We want the biaxial strain in its plane at which PbIF (single layer) has a minimum optical phonon frequency of 36.62 cm⁻¹, give or take 0.40 cm⁻¹, and find it with SevenNet-l3i5 in SevenNet. The set of possible runs is fixed: -1.5, -0.75, 0, +0.75 and +1.5 %.

The search begins with a run at +1.5 %, giving 27.63 cm⁻¹. With the first run at the end of the available range and its result too low, the search can only move one way. Next is +0.75 %, which gives 33.18 cm⁻¹.

A linear estimate from the last two runs gives about +0.29 %. The nearest setting we can use is 0 %, and it yields 36.85 cm⁻¹. This meets the target of 36.62 cm⁻¹ within the tolerance, so no further runs are needed.